For ZnS (wurtzite), we look for the uniaxial strain along z at which the band gap comes to 1.80 eV, within 0.01 eV. Each run is a calculation with PBE in the unnamed plane-wave code. Calculations are available only at the following settings: -0.82, 0, +3.2 and +3.61 %.

The first run, at 0 %, gives 2.07 eV.

The result is too high, but one run says nothing about the direction. A second run at +3.61 % gives 1.81 eV. The result lies within the tolerance, so no further runs are needed.